Target: an electron affinity of 3.84 eV for GaS (single layer), within 0.03 eV, reached by adjusting the biaxial strain in its plane. Method: PBE, in GPAW 26.7.0. We can perform runs at -1.2, 0, +1.2 and +2.4 %, but at no other settings.

At 0 %, the starting point, the calculation gives 4.04 eV. A second run at +2.4 % is needed, as the value is too high and one point alone cannot show which way to go. It yields 4.47 eV. The last two runs, joined by a straight line, point to roughly -1.1 %. The closest setting that can be used is -1.2 %, and it yields 3.82 eV. That is within the tolerance, and no further run is needed.